Candidates from crystals of space group Pmm2 with a target band gap

To find which of 10 crystals of space group Pmm2 reaches a band gap of 1.475 eV within 0.090 eV, the band gap is calculated for one candidate after another with PBE+rVV10L in VASP. Geometries were taken from a prior relaxation with PBE+D3(BJ).

The table below lists the mean atomic mass already known for each candidate.

```
candidate,mean atomic mass (u)
B3SbN4,26.3
ZrTiN2Cl2,39.7
NbWSe2S2,83.1
Nb2WSnSe4S4,77.7
HfTi2GeO8,39.6
ZrSnN2Cl2,51.5
VW2MoS8,64.3
AlB3N4,14.4
W2SeS3,90.5
NbSnSe2S2,72.3
```

In earlier results for crystals of space group Pmm2, the band gap is mostly smaller when the mean atomic mass is higher. This is used to choose the next candidate. Starting with W2SeS3 gives a band gap of 0.843 eV. This is too low, so the next candidate has a lower mean atomic mass: NbSnSe2S2, with 72.3 u. It gives 0.000 eV. The result for NbSnSe2S2 lies further from the target, although the mean atomic mass suggested otherwise. The search continues with this in mind. Since the value is below the target, a candidate with a lower mean atomic mass follows: HfTi2GeO8, at 39.6 u. Result: 2.272 eV. A straight line through the last two results puts the target at a mean atomic mass of about 51.1 u. Of the remaining candidates, ZrSnN2Cl2 comes nearest, with 51.5 u. It gives 1.491 eV. This crystal meets the criterion, so no further candidates are checked.